A screen of crystals of space group I4/mcm for a chosen minimum direct gap

This search covered 17 crystals of space group I4/mcm and sought a minimum direct gap of 0.871 eV, within 0.200 eV. Each candidate was calculated individually with PBEsol using CP2K.

For all candidates, the mean atomic mass was available beforehand and is listed below.

| candidate | mean atomic mass (u) |
|---|---|
| NaPdPSe4 | 68.0 |
| LuAlO3 | 50.0 |
| TlS | 118.2 |
| LaAlO3 | 42.8 |
| AlBiO3 | 56.8 |
| YAlO3 | 32.8 |
| KHCl2 | 27.8 |
| CaTiO3 | 27.2 |
| AlInO3 | 38.0 |
| SrHfO3 | 62.8 |
| KHF2 | 19.5 |
| BaZrO3 | 55.3 |
| SrZrO3 | 45.4 |
| SrPbO3 | 68.6 |
| SrTaNO2 | 62.9 |
| KHBr2 | 50.0 |
| GaInO3 | 46.5 |

Among crystals of space group I4/mcm, a higher mean atomic mass had mostly gone with a smaller minimum direct gap in earlier results, and this was used to select the next candidate.

First, 3.625 eV was obtained for YAlO3.

As the result was too high, SrTaNO2 followed, with a higher mean atomic mass of 62.9 u. It gave 0.913 eV.

This crystal was therefore identified as the one sought, and the search ended after two runs.